Here, 9 gallium-doped crystals that contain nitrogen are candidates, and the task is to find one whose substitution energy is 3.07 eV, within 0.10 eV. Substitution energy is calculated for each in turn with SevenNet-l3i5 in SevenNet 0.13.0. From earlier calculations, the change in volume per atom is known for every candidate:

| candidate | crystal structure | defect | change in volume (%) |
|---|---|---|---|
| V3Al3N8 | R3 | Ga-doped, cell of 28 atoms | 0.837 |
| Si3N4 | Fd-3m | Ga-doped, cell of 28 atoms | 2.254 |
| SiGe2Sn3N8 | Imm2 | Ga-doped, cell of 28 atoms | −0.211 |
| SiGe5N8 | Pm | Ga-doped, cell of 28 atoms | 1.532 |
| Al3InN4 | P-43m | Ga-doped, cell of 32 atoms | −1.951 |
| Si3Ge3N8 | Pm | Ga-doped, cell of 28 atoms | 2.910 |
| Al2InN3 | P3m1 | Ga-doped, cell of 36 atoms | 0.558 |
| InN | wurtzite | Ga-doped, cell of 36 atoms | −1.708 |
| Ge2SiN4 | I-42d | Ga-doped, cell of 28 atoms | 0.900 |

Earlier results for gallium-doped crystals that contain nitrogen show that those with a larger change in volume per atom mostly have a higher substitution energy, and this guides the choice. For the first candidate, Ga-doped Al2InN3, the result is 1.75 eV. Since the result is too low, Ga-doped Si3N4 is chosen for its larger change in volume per atom (2.254 %). It gives 2.21 eV. Too low. Next comes Ga-doped Si3Ge3N8, whose change in volume per atom is larger at 2.910 %, and it gives 3.14 eV. With the target of 3.07 eV met within the tolerance, this crystal is the one that was looked for.